We look among 15 crystals that contain selenium for a mean nearest-neighbour distance of 1.811 Å, within 0.020 Å. The mean nearest-neighbour distance is computed for a single candidate at a time, using SevenNet-l3i5 in SevenNet 0.13.0.

We already know the mean atomic mass of all candidates. Here it is.

| candidate | mean atomic mass (u) |
|---|---|
| KIn2AgSe4 (I-4) | 87 |
| ZrTi3Se8 (C222) | 72 |
| Cd4Te3Se (Pmm2) | 114 |
| MnCrSe2 (P4/mmm) | 66 |
| Mg2Zn2Se3S (Pm) | 56 |
| Zr2Pb2Se5S (Amm2) | 102 |
| Nb2Se5 (C2/m) | 83 |
| AlNi2Se2 (I4/mmm) | 60 |
| MnBe3Se4 (P-43m) | 50 |
| ZnHg2Se2S (Cm) | 109 |
| WSeO6 (R-3) | 45 |
| TiNb3Se8 (C2/m) | 80 |
| PdTeSe (C2/m) | 104 |
| Zn3CdSe3S (R3m) | 72 |
| NbCu3Se3S (R3m) | 69 |

For crystals that contain selenium, earlier results point one way. When the mean atomic mass is higher, the mean nearest-neighbour distance is mostly larger too. That helps decide which candidate to try. TiNb3Se8 comes first. It gives 2.577 Å. To bring the value down, we need a lower mean atomic mass. WSeO6 has 45 u and gives 1.824 Å. So the search has found its crystal. It took two runs.